Target: a density of 1.857 g/cm³ for Na2S (antifluorite), to within 0.005 g/cm³, by varying the biaxial strain in the (001) plane. Calculations were done with PBEsol in VASP. We can carry out calculations at -2, -1, 0, +1 and +2 %, and at no other settings.

The first run, at 0 %, gives 1.894 g/cm³. The current value is too high. As stretching a crystal usually lowers its density, +1 % is the sensible next step, and it gives 1.868 g/cm³. Right direction, not far enough: the run at +2 % yields 1.842 g/cm³. No available setting hits 1.857 g/cm³ closely enough. It sits between the values for the neighbouring settings +1 % and +2 %, with +1 % the closer at 1.868 g/cm³. A linear estimate between the two reaches the target at about +1.4 %.